The question is at which biaxial strain in the (001) plane the Fermi velocity of Ag (C2/m) reaches 13.88 ×10⁵ m/s, within 0.01 ×10⁵ m/s. We answer it with PBE calculations in GPAW. Runs exist for -2.4, -1.2, 0, +1.2 and +2.4 %. Those are the only settings we can pick from.

At -2.4 %, the first calculation comes out at 14.00 ×10⁵ m/s. So the opening run was at the edge of the range, and it gave too high a value. There is no room to go further out, which means every remaining candidate is on one side. We take -1.2 % next and get 13.96 ×10⁵ m/s. If we draw a straight line through the last two runs, it reaches the target at about +1.2 %. The nearest setting we can use is +1.2 %, and that gives 13.88 ×10⁵ m/s. That is within the tolerance, so the search ends here, after three runs.

The table below gathers the runs we just walked through, listed in the order they were done.

```
strain (%)  mean Fermi velocity (×10⁵ m/s)
-2.4                                 14.00
-1.2                                 13.96
1.2                                  13.88
```